To find the biaxial strain in the (001) plane that gives Sc2GeTe2Se2 (I-4m2) a volume per atom of 24.8 Å³ (within 0.1 Å³), I ran GPAW with PBEsol at several settings. The calculations can only be done at -2, -1, 0, +1 and +2 %, so those are the values to pick from.

I began with a run at -1 %. It came out at 24.6 Å³.

So far the value is too low. Since stretching a crystal usually gives it more volume, the next setting should be 0 %. It gives 25.1 Å³.

-1 % and 0 % are neighbours among the settings. The target of 24.8 Å³ lies between their results, but neither is within the tolerance. The closest is -1 %, with 24.6 Å³. A straight line between the two reaches the target at about -0.6 %.